Calculations with r2SCAN in VASP are used to find the strain along [100] under uniaxial stress at which the volume per atom of BaCu2O2 (I4_1/amd) comes to 16.66 Å³, within 0.01 Å³. Only the settings -1, 0, +1 and +2 % are available for the runs.

A first run was made at 0 %, giving 16.49 Å³. The value obtained so far is too low. Since stretching a crystal usually gives it more volume, the next run is made with +2 %, which gives 16.66 Å³. This agrees with the target of 16.66 Å³ within the tolerance. The search is therefore completed, after two runs.